The aim was to find the biaxial strain in the (11-20) plane at which the volume per atom of Ti2Co2NiSi4 (P3m1) reached 13.771 Å³, within 0.020 Å³. Calculations with PBEsol in VASP were used. Runs were possible only at -1.5, -0.75, 0, +0.75 and +1.5 %.

The first run, at 0 %, gave 13.671 Å³. The value so far was too low. Since stretching a crystal usually gives it more volume, the next run used +0.75 %, which gave 13.773 Å³. The tolerance was met at this point, and the search for 13.771 Å³ was complete.